# The volume per atom of SiC (zinc blende) as we varied the pressure

The question was at which pressure the volume per atom of SiC (zinc blende) would reach 10.48 Å³, within 0.01 Å³, and we answered it with PBEsol calculations in SIESTA 5.4.2. Only the settings 0, 2, 4 and 6 GPa are admissible for the calculations.

We opened with a run at 4 GPa. It returned 10.29 Å³. Since pressure lowers the volume per atom, and our value was too low, we went to 0 GPa next. It came out at 10.48 Å³. This was close enough to 10.48 Å³, so no further runs were needed.